Here I try to find, out of 12 crystals of space group C2, one whose mean nearest-neighbour distance is 2.8780 Å within 0.0400 Å. Each candidate is calculated separately with PET-OMat-S in UPET 0.3.1. The table gives the known mean atomic mass of each candidate.

```
candidate,mean atomic mass (u)
HfNbSi2Ge2,79
Al3B5N8,15
Sn3TeSeS,99
Si3Ge2SnN8,33
Mg3Zn3In4N8,47
ZrHfSi2Ge2,79
MgGePb2N4,71
TiNbSi3Ge,50
Mg2Cd2TeSe3,80
Si3SnS8,38
AlGaCdTe2S2,75
Hf2Nb4C5,72
```

In earlier results for crystals of space group C2, the mean nearest-neighbour distance mostly rises with the mean atomic mass, so a higher mean atomic mass points to a larger mean nearest-neighbour distance. I picked candidates on that basis.

My first calculation is for MgGePb2N4 and gives 2.0452 Å. Since the value is below the target, I choose Sn3TeSeS, whose mean atomic mass is higher at 99 u. Its result is 2.8868 Å. This crystal meets the target of 2.8780 Å, which ends the search.